**Finding the pressure that sets the change in volume per atom of Ni6Cu2PdSn3 (P-3m1)**

The task is to find the pressure at which Ni6Cu2PdSn3 (P-3m1) has a change in volume per atom of −2.86 %, within 0.10 %. Each trial is a PET-MAD-S 1.6 calculation in UPET 0.3.1. The settings at which a run can be made are 1.5, 3, 4.5 and 6 GPa, and none besides.

We begin at 3 GPa and obtain −1.94 %. We are above the target, but with only one point we cannot say which way to move. A run at 6 GPa gives −3.67 %. A straight line through the last two runs reaches the target at about 4.6 GPa. The nearest available setting is 4.5 GPa, which gives −2.83 %. We are within the tolerance, so the search is complete.